The question is which of 13 crystals that contain oxygen has a band gap of 3.16 eV, within 0.10 eV. I calculated the band gap for one candidate at a time, with r2SCAN in the unnamed plane-wave code. From earlier calculations we have the formation energy for each candidate:

| candidate | formation energy (eV/atom) |
|---|---|
| Zr4Ti3SnO16 (Pmm2) | −3.267 |
| BaTiO3 (cubic perovskite) | −3.404 |
| CdSbO3 (R3) | −1.344 |
| Ba2ZrTiO6 (Fm-3m) | −3.505 |
| LaAuO3 (R-3c) | −1.781 |
| BaTiO3 (P4mm) | −3.410 |
| Y2ScAlO6 (C2/m) | −3.695 |
| Ba2ScSnO6 (Fm-3m) | −2.785 |
| Lu3NbO7 (Cmcm) | −3.565 |
| SrTaO3 (I4/mcm) | −3.123 |
| Ba2ScTiO6 (Fm-3m) | −3.257 |
| GdSiO (R-3m) | −2.294 |
| Pt3O4 (Pm-3n) | −0.569 |

For crystals that contain oxygen, earlier results link the two properties in opposite directions. Those with a higher formation energy mostly have a smaller band gap. I picked candidates on that basis.

The search began with BaTiO3 (cubic perovskite). That gives 2.17 eV.

The value is too low. Next came Y2ScAlO6, with a lower formation energy of −3.695 eV/atom. That gives 4.84 eV.

The last two results, on a straight line, reach the target at a formation energy near −3.512 eV/atom. Among the candidates left, Ba2ZrTiO6 is nearest with −3.505 eV/atom. It comes out at 2.81 eV.

A straight line through the last two results puts the target at a formation energy of about −3.538 eV/atom. Lu3NbO7 comes nearest among those left, at −3.565 eV/atom. It gives 3.10 eV.

This is the one. The search among the crystals stops here.